Finding the strain along [0001] under uniaxial stress that gives Si7GeC8 (P3m1) a chosen band gap

For Si7GeC8 (P3m1), which strain along [0001] under uniaxial stress gives a band gap of 1.890 eV, within 0.006 eV? We answer this with calculations in GPAW 26.7.0, using PBE. A run may be requested at -1.5, -0.75, 0, +0.75 and +1.5 %, but not at any other setting.

The first run, at 0 %, gives 1.975 eV. Too high, then. Since one run alone does not indicate the direction, we make a second at +1.5 % and obtain 1.893 eV. The value lies inside the tolerance, so the search finishes with two runs.